Tuning the pressure to reach a chosen density in Si2Ge5C3 (Cm)

The goal is a density of 5.77 g/cm³ for Si2Ge5C3 (Cm), within 0.02 g/cm³. We look for the pressure that gives it. The runs use PBEsol in GPAW. Nothing between the listed points is computed. The available settings are 0, 4, 8 and 12 GPa.

Start with 4 GPa. The value comes out at 5.61 g/cm³.

Right now we are too low. From physics, pressure raises the density. So the next run should use 12 GPa. That run gives 5.92 g/cm³.

The last two runs define a straight line. That line reaches the target around 8.1 GPa. So we go to 8 GPa, which gives 5.77 g/cm³.

This meets the target 5.77 g/cm³ within the tolerance. No more runs are needed.

The table below lists every run described so far. They appear in the order in which they were done.

```
pressure (GPa),density (g/cm³)
4,5.61
12,5.92
8,5.77
```